Finding a target shear modulus among crystals of space group F222

Task: which of 8 crystals of space group F222 has a shear modulus of 92 GPa, within 1 GPa? We calculate the shear modulus with PET-OMAD-S in UPET, one candidate at a time.

We already know the formation energy of every candidate from earlier calculations:

| candidate | formation energy (eV/atom) |
|---|---|
| TiNbSi2Ge2 | -0.5625 |
| ScTaAl2As2 | -0.4605 |
| TiTaSi2Ge2 | -0.5100 |
| CdHgAs4 | 0.0136 |
| TiVSi2Ge2 | -0.4770 |
| TiVGe4 | -0.3848 |
| TaNbSi4 | -0.6152 |
| ZrHfSi4 | -0.6339 |

For crystals of space group F222, earlier results show that a higher formation energy mostly goes with a lower shear modulus. We use this to pick the next candidate.

The search begins with TaNbSi4, which gives 121 GPa. The result is too high. Next comes a crystal with a higher formation energy. We take TiVSi2Ge2 (-0.4770 eV/atom) and get 108 GPa. The value is above the target. So the next crystal should have a higher formation energy. TiVGe4 has -0.3848 eV/atom, and it gives 92 GPa. TiVGe4 meets the target with 92 GPa. We needed three runs in total.